# A search among crystals of space group I4/mmm that contain oxygen for a chosen mean nearest-neighbour distance

Which of 12 crystals of space group I4/mmm that contain oxygen has a mean nearest-neighbour distance of 1.883 Å, within 0.020 Å? The mean nearest-neighbour distance is calculated for one candidate at a time, with r2SCAN in the unnamed code.

The mean atomic mass of each candidate is already known:

\begin{tabular}{lr}
\hline
candidate & mean atomic mass (u) \\
\hline
K2LaScNb4O12 & 41.3 \\
Sb2SeO2 & 70.9 \\
Bi2TeO2 & 115.5 \\
KCuO & 39.5 \\
Bi2SeO2 & 105.8 \\
CsO2 & 55.0 \\
As2SeO2 & 52.2 \\
La2Mn2Se2O3 & 66.0 \\
Na2La2Si3O10 & 33.4 \\
BaSrCa2Ti4O12 & 34.4 \\
SrCa5Nb2O8 & 37.6 \\
Ba4ZrHfPb2O12 & 71.3 \\
\hline
\end{tabular}

Among crystals of space group I4/mmm that contain oxygen, a higher mean atomic mass mostly goes with a larger mean nearest-neighbour distance. Earlier results show this. We use it to pick the next candidate.

Candidate one is Sb2SeO2. Its calculated mean nearest-neighbour distance is 2.439 Å.

That is too high. So a crystal with a lower mean atomic mass comes next: Na2La2Si3O10, whose mean atomic mass is 33.4 u. It gives 1.892 Å.

Close enough. This is the crystal with a result near 1.883 Å, and no more candidates are needed.